This page tracks a search through 11 crystals of space group R3 for a transverse speed of sound of 1.985 km/s within 0.040 km/s, with each candidate calculated separately in the chgnet package at the CHGNet 0.3.0 level.

The table below collects the mean nearest-neighbour distance for every candidate, taken from earlier calculations.

| candidate | mean nearest-neighbour distance (Å) |
|---|---|
| ScMn2BiO6 | 2.042 |
| Mn2InBiO6 | 2.052 |
| Li2TiMoO6 | 1.902 |
| LaScAlBiO6 | 2.044 |
| Hf2AgSbO6 | 2.063 |
| Sc2FeRuO6 | 2.043 |
| ZrTiCoNiO6 | 1.995 |
| FeRuBi2O6 | 2.112 |
| LaScRuBiO6 | 2.140 |
| LaFe2BiO6 | 2.087 |
| ScFe3O6 | 2.005 |

To pick candidates, we rely on what earlier results for crystals of space group R3 show: those with a larger mean nearest-neighbour distance mostly have a lower transverse speed of sound.

1. A first calculation for Mn2InBiO6 gives a transverse speed of sound of 2.123 km/s.
2. Because the result is too high, we choose Hf2AgSbO6 next, whose mean nearest-neighbour distance of 2.063 Å is larger. Its value is 1.985 km/s.

With this result the search is complete, as this crystal is the one we set out to find.